We look for the strain along [100] under uniaxial stress that brings the uniaxial stress of K2TaNbO6 (P4mm) to 2.7 GPa within 0.5 GPa, calculating with PBE in VASP 6.6.1. Within this protocol, a run can be made at each of -1.5, -0.75, +0.75 and +1.5 %, and at no setting outside this list.

We begin at +1.5 %, which yields 4.7 GPa. The present result is too high, and more stretching needs more tensile stress. This points to +0.75 % as the next setting. There the value comes out at 2.4 GPa. This value satisfies the tolerance, so the protocol stops at this point.